The volume per atom of NiSiGe (half-Heusler) should come to 14.16 Å³, give or take 0.02 Å³. We vary the biaxial strain in the (001) plane and compute the volume per atom with PBEsol in VASP. We can only run the calculations at -2, -1, 0, +1 and +2 %.

We start at -1 %. The result is 14.07 Å³.

The current value is too low, and stretching a crystal usually gives it more volume. We therefore try 0 % and get 14.16 Å³.

This is within the tolerance, so the search ends.